Calculations with SevenNet-0 in SevenNet are used to determine the share of As replaced by P at which AlAs (rock salt) has a density of 3.738 g/cm³, within 0.080 g/cm³. Calculations are available only at 0, 25, 50, 75 and 100 %, so the question can be answered only for these settings.

The first run, at 100 %, gives 2.969 g/cm³.

Because the opening run at the extreme end of the range already produced a value below the target, the search could move in one direction only. At 50 % the result was 3.788 g/cm³.

In total two runs were needed, as this result falls within the tolerance.